The aim of this numerical experiment is to find, among 11 films that contain lithium, one whose ionisation energy is 4.30 eV within 0.20 eV. The ionisation energy is calculated with HSE06@PBE in GPAW 26.7.0, one candidate at a time. All calculations start from crystal structures that had been relaxed beforehand with PBE. The table below gives, for each candidate, the band gap obtained in earlier calculations.

```json
[
  {"candidate": "LiBO2(110)", "crystal structure": "I-42d", "film": "6.0 Å", "band gap (eV)": 6.96},
  {"candidate": "Li6TeO6(10-11)", "crystal structure": "R-3", "film": "5.0 Å", "band gap (eV)": 4.30},
  {"candidate": "Li2Nb2SO5(10-11)", "crystal structure": "–", "film": "9 Å, S at the surface", "band gap (eV)": 3.87},
  {"candidate": "Li3As(11-20)", "crystal structure": "P6/mmm", "film": "4.5 Å", "band gap (eV)": 1.69},
  {"candidate": "Li4CdP2(11-20)", "crystal structure": "R-3m", "film": "4.4 Å", "band gap (eV)": 2.00},
  {"candidate": "NaLiCl2O8(010)", "crystal structure": "Amm2", "film": "10.2 Å", "band gap (eV)": 7.39},
  {"candidate": "LiSiNO(100)", "crystal structure": "Pca2_1", "film": "10.5 Å", "band gap (eV)": 5.02},
  {"candidate": "Li2HfF6(11-20)", "crystal structure": "P-31m", "film": "5.0 Å", "band gap (eV)": 9.20},
  {"candidate": "LiPN2(110)", "crystal structure": "I-42d", "film": "8.1 Å", "band gap (eV)": 4.38},
  {"candidate": "LiGaS2(11-20)", "crystal structure": "R3m", "film": "5.4 Å", "band gap (eV)": 3.37},
  {"candidate": "Li5Zn7In2P7(110)", "crystal structure": "–", "film": "14 Å, In at the surface", "band gap (eV)": 1.38}
]
```

Since earlier results for films that contain lithium show a higher ionisation energy mostly accompanying a larger band gap, this relation serves as a guide in the search.

We begin with NaLiCl2O8(010), and the calculation gives 9.00 eV.

To bring the value down toward the target, a crystal with a smaller band gap is chosen next: Li3As(11-20), at 1.69 eV, which gives 3.89 eV.

The straight line through the last two results hits the target near 2.15 eV in band gap. Of the crystals left, Li4CdP2(11-20) is nearest, with 2.00 eV. It comes out at 4.29 eV.

This crystal thus meets the target within the tolerance, which concludes the search after three runs.